A search over crystals that contain germanium for a given maximum atomic spin moment

Among 12 crystals that contain germanium, I looked for one with a maximum atomic spin moment of 4.46 μB to within 0.10 μB. The calculations were done with PBE in CP2K, one candidate at a time. The crystal structures were relaxed beforehand with a different method, PBEsol.

The table below lists the density of states near the Fermi level for each candidate, taken from earlier calculations.

```
candidate            DOS within 0.2 eV of the Fermi level (states/eV per atom)
CoMoGe (P-62m)                                                             0.9
LaCrGe2 (Cmcm)                                                             0.5
Pd3Ru3Si2Ge (P-6)                                                          0.9
CoRuSiGe (Pmn2_1)                                                          0.5
MnAu2GeS4 (I-42m)                                                          0.1
CaRu2GeO6 (Fm-3m)                                                          1.1
Fe3Ge (Cu3Au type)                                                         0.7
CuGeO3 (R-3)                                                               1.2
NiIrRuGe (P4mm)                                                            1.5
Nb3Co3SiGe2 (P-62m)                                                        0.7
Mn3Fe3Ge2 (P-6m2)                                                          0.8
PtRuSiGe (P4mm)                                                            0.6
```

For crystals that contain germanium, earlier results suggest that the density of states near the Fermi level and the maximum atomic spin moment mostly move in opposite directions: a higher density of states near the Fermi level tends to mean a smaller maximum atomic spin moment. I chose the candidates with this in mind.

The first candidate was PtRuSiGe, with a maximum atomic spin moment of 0.44 μB. The value is too low, so the next choice was MnAu2GeS4, whose density of states near the Fermi level is lower at 0.1 states/eV per atom. It came out at 4.49 μB. Since that is close enough to 4.46 μB, this crystal is the one the search was meant to find, and the search ends after two runs.